# A search through crystals that contain yttrium for a specific density of states near the Fermi level

To find which of 13 crystals that contain yttrium has a density of states near the Fermi level of 0.31 states/eV per atom within 0.02 states/eV per atom, I calculated the density of states near the Fermi level for one candidate at a time with r2SCAN in the unnamed code. The crystal structures were relaxed beforehand with PBEsol, not with the method used for these values.

For each candidate the mean atomic mass is already available:

| candidate | mean atomic mass (u) |
|---|---|
| YNi (Pnma) | 73.80 |
| GdY5 (Amm2) | 100.30 |
| YGa3Pt (I-4m2) | 98.63 |
| YMnAl (P4/nmm) | 56.94 |
| LaYV2O6 (P-3m1) | 42.57 |
| YCu5 (P6/mmm) | 67.77 |
| Y2AlCoO6 (P-6m2) | 35.97 |
| YC2 (I4/mmm) | 37.64 |
| YMn2GeC (Cmcm) | 56.68 |
| YCo2Ge2 (I4/mmm) | 70.41 |
| YScFe4 (F-43m) | 59.54 |
| YMnSi (P4/nmm) | 57.31 |
| YCo2Pb2 (I4/mmm) | 124.23 |

A rule of thumb from earlier work on crystals that contain yttrium: where the mean atomic mass is higher, the density of states near the Fermi level is mostly higher. This guides the choice here.

First up is YCo2Pb2, with a density of states near the Fermi level of 0.82 states/eV per atom.

The result is above the target, so I moved to a crystal with a lower mean atomic mass, namely YMn2GeC (56.68 u). That gives 0.41 states/eV per atom.

A straight line through the last two results puts the target at a mean atomic mass of about 40.20 u. Of the remaining candidates, LaYV2O6 comes nearest (42.57 u), and it gives 0.36 states/eV per atom.

To bring the value down, the next candidate needs a lower mean atomic mass. That is Y2AlCoO6, with 35.97 u, which gives 0.31 states/eV per atom.

So this crystal is the one, found after four runs.